### The formation energy as a search criterion across crystals that contain aluminium

We search 14 crystals that contain aluminium for a formation energy of −0.23 eV/atom. The tolerance is 0.04 eV/atom. Candidates are calculated one after the other with LDA in GPAW. Known values of mean nearest-neighbour distance from earlier calculations:

| candidate | mean nearest-neighbour distance (Å) |
|---|---|
| Al2W (P6_222) | 2.6231 |
| Al4CoPt (P4/mmm) | 2.4562 |
| Al9CuAgIr (P4mm) | 2.7097 |
| Al3P3N8 (P-6) | 1.6557 |
| TiAlBi2O6 (I4/m) | 2.0170 |
| AlCu9PtIr (Imm2) | 2.5137 |
| Al2GaPN2 (P3m1) | 1.9865 |
| TiAl2Ag (P-6m2) | 2.7473 |
| AlGaIn2As4 (P-42m) | 2.4884 |
| AlCuSeS (R3m) | 2.2503 |
| Al2InAsP2 (I-4m2) | 2.4042 |
| ScAl3 (Cu3Au type) | 2.8529 |
| AlNi2Ag (Heusler) | 2.5139 |
| AlPS4 (P222) | 2.0909 |

For crystals that contain aluminium, mean nearest-neighbour distance and formation energy mostly rise together in earlier results. A larger mean nearest-neighbour distance therefore suggests a higher formation energy.

We start with Al9CuAgIr. It gives −0.15 eV/atom. Since the value is too high, we try Al2W. Its mean nearest-neighbour distance of 2.6231 Å is smaller. The result is −0.02 eV/atom. Al2W breaks the rule of thumb. Its result lies further from the target. Other factors besides mean nearest-neighbour distance matter. The search continues. Since the value is too high, we try AlNi2Ag. Its mean nearest-neighbour distance of 2.5139 Å is smaller. The result is −0.23 eV/atom. It meets the target within the tolerance. The search ends after three runs.